## Finding a crystal with a chosen defect formation energy among platinum vacancies

Among 9 platinum vacancies, we want one whose defect formation energy comes to 1.974 eV, within 0.030 eV. The calculations use PBE in the unnamed code, one candidate at a time.

Each candidate's outward shift of the neighbours is known from earlier calculations, as shown in this table:

```
candidate  crystal structure                                                                defect  mean outward shift of neighbours (Å)
PdPtGe2               Pmn2_1                                          Pt vacancy, cell of 31 atoms                                 -0.07
PdPtSiGe              Pmc2_1                                          Pt vacancy, cell of 31 atoms                                 -0.09
TiPt8                 I4/mmm                 Pt vacancy (next to 10 Pt and 2 Ti), cell of 26 atoms                                 -0.06
MnPt3             Cu3Au type                                          Pt vacancy, cell of 31 atoms                                 -0.05
PtRh                  P4/mmm                                          Pt vacancy, cell of 31 atoms                                 -0.06
TiPt                    Pmma                                          Pt vacancy, cell of 31 atoms                                 -0.03
PtSb2                   Pa-3                                          Pt vacancy, cell of 23 atoms                                 -0.10
Pt8Si5Ge3                 Pm                            Pt vacancy (site 1 of 6), cell of 31 atoms                                 -0.10
Al3CuPt                 P3m1  Pt vacancy, +2% biaxial strain in the (0001) plane, cell of 44 atoms                                 -0.08
```

To choose well, we use what earlier results show for platinum vacancies, namely that a larger outward shift of the neighbours mostly comes with a lower defect formation energy.

1. First we calculate the Pt vacancy in Al3CuPt and get a defect formation energy of 3.113 eV.
2. To bring the value down, we go to a crystal with a larger outward shift of the neighbours: the Pt vacancy in TiPt, at -0.03 Å. This gives 1.306 eV.
3. With a straight line through the last two results, the target should be at an outward shift of the neighbours of about -0.05 Å. Nearest to that among the rest is the Pt vacancy in MnPt3, at -0.05 Å, which gives 1.315 eV.
4. The value is below the target. We move to a smaller outward shift of the neighbours and pick the Pt vacancy in PdPtGe2, with -0.07 Å, which gives 1.462 eV.

This search ends without finding the crystal we wanted. According to the results so far and the rule we used to choose candidates, its outward shift of the neighbours should lie between -0.08 Å and -0.07 Å. None of the untried candidates has an outward shift of the neighbours in that range. Over all four runs, the closest result was the one for the Pt vacancy in PdPtGe2, at 1.462 eV.